## A target formation energy among crystals that contain titanium

The aim of this search is to find which of 12 crystals that contain titanium has a formation energy of −0.428 eV/atom, within 0.100 eV/atom. The formation energy is calculated with r2SCAN in VASP 6.6.1 for one candidate at a time.

Earlier calculations give the mean nearest-neighbour distance for each candidate, as shown in the following table.

<table>
<tr><th>candidate</th><th>structure</th><th>mean nearest-neighbour distance (Å)</th></tr>
<tr><td>Hf2Ti3NbN6</td><td>C2/m</td><td>2.17</td></tr>
<tr><td>TiW</td><td>R3</td><td>2.59</td></tr>
<tr><td>TiPt</td><td>Pmma</td><td>2.74</td></tr>
<tr><td>TiAlN2</td><td>R-3m</td><td>2.05</td></tr>
<tr><td>Hf4TiB5</td><td>Immm</td><td>2.36</td></tr>
<tr><td>Hf3TiO8</td><td>C222</td><td>2.00</td></tr>
<tr><td>Sr2TiNbO6</td><td>P4/mmm</td><td>2.13</td></tr>
<tr><td>TiNbSiGe</td><td>Cmm2</td><td>2.57</td></tr>
<tr><td>TiTaV2O8</td><td>Pm</td><td>1.92</td></tr>
<tr><td>TiW</td><td>R-3m</td><td>2.85</td></tr>
<tr><td>Ti3NbMo4</td><td>P4/mmm</td><td>2.75</td></tr>
<tr><td>KLaHfTiO6</td><td>F-43m</td><td>2.14</td></tr>
</table>

Among crystals that contain titanium, earlier results show that those with a larger mean nearest-neighbour distance mostly also have a higher formation energy. This trend guided the choice of candidates.

The first calculation is made for Hf2Ti3NbN6 and gives −1.842 eV/atom. Since the result lies below the target, the next candidate should have a larger mean nearest-neighbour distance. This is TiNbSiGe, with 2.57 Å, and its calculation gives −0.396 eV/atom. This crystal therefore meets the target of −0.428 eV/atom, and no further candidates need to be examined.